Finding the pressure that gives Al4C3 (R-3m) a wanted volume per atom

Using PBEsol in VASP 6.6.1, the volume per atom of Al4C3 (R-3m) is calculated at several values of the pressure until it comes to 11.33 Å³, within 0.03 Å³. Only the following settings can be run: 0, 2, 4 and 8 GPa.

Starting at 0 GPa, the value comes out as 11.49 Å³. So far the result is too high. From physics we know that pressure lowers the volume per atom. Following that, the next run is at 4 GPa, which gives 11.22 Å³. A straight line through the last two runs reaches the target at about 2.4 GPa. The nearest available setting is 2 GPa, which gives 11.35 Å³. This is within the tolerance, so the search stops here.